We search 12 crystals of three elements for a volume per atom of 19.7 Å³, allowing 0.7 Å³. The candidates are calculated one after another with PBE+D3, using Quantum ESPRESSO.

For all candidates, the mean atomic mass is known in advance:

```
candidate	mean atomic mass (u)
BaLiH3 (cubic perovskite)	29.46
AlInP2 (P3m1)	50.94
Zn5CdTe6 (P3m1)	100.41
SiPbC2 (P-4m2)	64.83
AlSbP2 (R3m)	52.67
CaHBr (P4/nmm)	40.33
NaZnP (P4/nmm)	39.78
Ge2CO2 (I-4m2)	37.85
Zn3CdTe4 (P-43m)	102.37
BiIO (P4/nmm)	117.29
BiClO (P4/nmm)	86.81
BiBrO (P4/nmm)	101.63
```

In crystals of three elements, as earlier results show, the volume per atom is mostly larger where the mean atomic mass is higher. This points to which candidate to take. First, BiBrO is calculated. The result is 21.4 Å³. The result is above the target. We therefore turn to a crystal with a lower mean atomic mass, namely BiClO (86.81 u), and obtain 19.1 Å³. No further crystals need to be checked, since this one is within the tolerance of the target.